## Finding the share of Si replaced by Sn that gives Si2GeN4 (I-42d) a target mean nearest-neighbour distance

This workflow looks for the share of Si replaced by Sn that brings the mean nearest-neighbour distance of Si2GeN4 (I-42d) to 1.92 Å, with a tolerance of 0.01 Å. The calculations use PBEsol in VASP. Only the settings 0, 25, 50, 75 and 100 % can be computed.

At 50 %, the first calculation gives 1.80 Å. The result lies below the target. With only one run, the direction is not yet known, so the next run is placed at 0 %. It gives 1.76 Å. The last step went the wrong way, so the next run is at 75 %, on the other side. It gives 1.85 Å. The last step went the right way but not far enough, so the next run is at 100 %, further on. It gives 1.92 Å. With this result inside the tolerance, the workflow stops, having used four runs in total.